We seek the strain along [001] under uniaxial stress at which Nb3Sb (Pm-3n) has a density of 9.108 g/cm³, to within 0.010 g/cm³, and determine it with r2SCAN calculations in the unnamed code. Calculations are available only at the following settings: -3.6, -2.4, -1.2 and 0 %.

Starting at 0 %, we find 9.031 g/cm³. The value so far is too low. Since stretching a crystal usually lowers its density, the next setting lies on the side that corrects this, and it is -2.4 %. It gives 9.140 g/cm³. By a linear estimate from the two latest runs the target lies at about -1.7 %, so the next run is made at -1.2 %, the nearest setting available. It gives 9.085 g/cm³. Between the results for -2.4 % and -1.2 %, which are neighbours among the available settings, lies the target of 9.108 g/cm³. Neither result falls within the tolerance, so no setting satisfies the search. The nearer is -1.2 %, giving 9.085 g/cm³, and a straight line between the two results would reach the target at about -1.7 %.